For VOF3 (Pnc2), where does the volume per atom hit 13.81 Å³, to within 0.04 Å³, as we vary the biaxial strain in the (100) plane? We find out with PBE+D3(BJ) in VASP. What we have to work with is a fixed set of settings, namely -1.5, -0.75, 0, +0.75 and +1.5 %.

Beginning at +0.75 %, the result is 14.00 Å³.
What we have so far is too high. Physics helps here: stretching a crystal usually gives it more volume. Following that, the next setting is -0.75 %, and it gives 13.62 Å³.
Drawing a straight line through the last two points puts the target near 0.00 %, so we go to 0 %, the closest available setting, and get 13.81 Å³.
That is close enough, and with three runs made the search is finished.